**Selection among crystals that contain arsenic by minimum optical phonon frequency**

Problem: from 13 crystals that contain arsenic, find a crystal with a minimum optical phonon frequency of 91 cm⁻¹ (tolerance 2 cm⁻¹). The minimum optical phonon frequency is computed with PET-OMat-S in UPET 0.3.1 for one candidate at a time.

Earlier calculations give the following values of bulk modulus for the candidates.

```json
[
  {"candidate": "Ga3As2P (Imm2)", "bulk modulus (GPa)": 64},
  {"candidate": "AlIn2AsP2 (I-4m2)", "bulk modulus (GPa)": 62},
  {"candidate": "Ba4MgZnAs4 (I222)", "bulk modulus (GPa)": 36},
  {"candidate": "CuGeAsSe (R3m)", "bulk modulus (GPa)": 60},
  {"candidate": "Al4In4Sb5As3 (Pmm2)", "bulk modulus (GPa)": 47},
  {"candidate": "ZnCdAs4 (F222)", "bulk modulus (GPa)": 37},
  {"candidate": "Co6AsP (C2)", "bulk modulus (GPa)": 184},
  {"candidate": "In4As2PN (P-42m)", "bulk modulus (GPa)": 61},
  {"candidate": "Co3NiSb3As5 (Pm)", "bulk modulus (GPa)": 108},
  {"candidate": "GaBAsN (R3m)", "bulk modulus (GPa)": 129},
  {"candidate": "Mg3AsP (Pmm2)", "bulk modulus (GPa)": 48},
  {"candidate": "Al3BSbAs2P (Amm2)", "bulk modulus (GPa)": 74},
  {"candidate": "Al3Ga3As2N4 (Pmm2)", "bulk modulus (GPa)": 118}
]
```

Earlier results for crystals that contain arsenic show that those with a higher bulk modulus mostly have a higher minimum optical phonon frequency. This guides the choice of candidates.

We start with Al4In4Sb5As3, which gives 30 cm⁻¹. Since the value falls short of the target, we turn to a crystal with a higher bulk modulus, GaBAsN (129 GPa). Its result is 125 cm⁻¹. Joining the last two results by a straight line gives a bulk modulus of about 100 GPa for the target. Among those left, Co3NiSb3As5 is closest, at 108 GPa, and it gives 65 cm⁻¹. A linear estimate places the target near a bulk modulus of 117 GPa. The next candidate is Al3Ga3As2N4 (118 GPa), the closest of those remaining, with a result of 68 cm⁻¹. After four runs, the search stops. The guiding rule, applied to the results so far, calls for a bulk modulus between 118 GPa and 129 GPa, and no candidate that remains untried has a bulk modulus in that interval. The nearest value was found for Al3Ga3As2N4: 68 cm⁻¹.